### Biaxial strain in the (110) plane as a handle on the in-plane stress of Sr2ZrSnO6 (P4/m)

We look for the biaxial strain in the (110) plane at which Sr2ZrSnO6 (P4/m) has an in-plane stress of 3.3 GPa, within 0.4 GPa, using PBEsol in SIESTA. Keep in mind that runs can be done only at -1, -0.5, +0.5 and +1 %.

At +0.5 %, the first result is 1.8 GPa. So far the result is too low, and more stretching needs more tensile stress. That points to +1 % as the next setting. It gives 3.4 GPa. That is within the tolerance, which ends the search after two runs.